At what biaxial strain in the (0001) plane does the density of GaSbP6 (R3m) reach 4.23 g/cm³, to within 0.01 g/cm³? We answer this with calculations using PBEsol in VASP 6.6.1. We can carry out runs at -2, -1, 0, +1 and +2 % and at no other settings.

Starting at 0 %, we find 4.18 g/cm³.

So far the value is too low. Physics gives a clear hint here: stretching a crystal usually lowers its density. Following that hint, we move to −2 % and obtain 4.23 g/cm³. The search is finished, since this value is close enough to 4.23 g/cm³. It took two runs.